# Dependence of the lattice parameter a of Au (bcc) on share of Au replaced by W

The question is at which share of Au replaced by W the lattice parameter a of Au (bcc) comes to 3.30 Å to within 0.01 Å. It is answered by calculations with r2SCAN in GPAW 26.7.0. No setting other than 0, 25, 50, 75 and 100 % can be used in the runs.

Starting at 100 %, the calculation yields 3.17 Å. Since the result at the extreme setting was already too low, the search continues on the one remaining side with 50 %, which gives 3.22 Å. The change was in the right sense but too small. A run further along, at 25 %, yields 3.25 Å. Not far enough yet. The next setting, 0 %, lies further in the same direction and returns 3.30 Å. With this result inside the tolerance, the search is concluded.

All calculations performed are summarised in the following table, in chronological order.

```
share replaced (%)	a (Å)
100	3.17
50	3.22
25	3.25
0	3.30
```